**Picking one of the crystals that contain barium by its minimum direct gap**

The search runs over 16 crystals that contain barium. The target minimum direct gap is 5.625 eV, within 0.200 eV. One candidate at a time gets an HSE06@PBE calculation in GPAW 26.7.0. All structures had already been relaxed with PBEsol. The values here were calculated on those structures. We do know the mean atomic mass of every candidate. The table lists it:

| candidate | mean atomic mass (u) |
|---|---|
| Ba2ZrS4 (I4/mmm) | 71 |
| Ba2CaB2O6 (C2/m) | 39 |
| BaSn2PbO6 (Amm2) | 68 |
| Ba3Nb4Pb3S16 (C2/m) | 74 |
| BaZr2SnO6 (Amm2) | 53 |
| BaTaSbO6 (P312) | 60 |
| BaCO3 (R32) | 39 |
| BaHgF4 (R-3m) | 69 |
| BaCl2 (P-62m) | 69 |
| BaZnO2 (P3_121) | 59 |
| Rb2BaMgP2O8 (P-3m1) | 37 |
| BaSr3F8 (C2/m) | 46 |
| Ba3CaTa2O9 (P-3m1) | 64 |
| Ba2HN (R-3m) | 72 |
| BaSrZrSnO6 (P4/mmm) | 53 |
| BaHfAl2O6 (Imm2) | 47 |

We can lean on earlier results for crystals that contain barium. In those, the minimum direct gap is mostly smaller where the mean atomic mass is higher. So we pick candidates with that in mind.

We calculate Ba2HN first and get 2.341 eV. The result is too low, so the next mean atomic mass should be lower. BaHfAl2O6 has 47 u. It gives 5.700 eV. That is close enough to the target. This crystal is the one, and it took two runs to find.